This section finds the pressure that gives MnFeNi6 (P4/mmm) a density of 8.806 g/cm³. The tolerance is 0.020 g/cm³. MACE-MPA-0 calculations in MACE 0.3.16 are used. The choice of setting is limited to 0, 2, 4 and 8 GPa.

The first run, at 2 GPa, gives 8.586 g/cm³. So far the value is too low. We know that pressure raises the density. The search therefore moves to 8 GPa and obtains 8.818 g/cm³. The result meets the target of 8.806 g/cm³ within the tolerance. The search ends after two runs.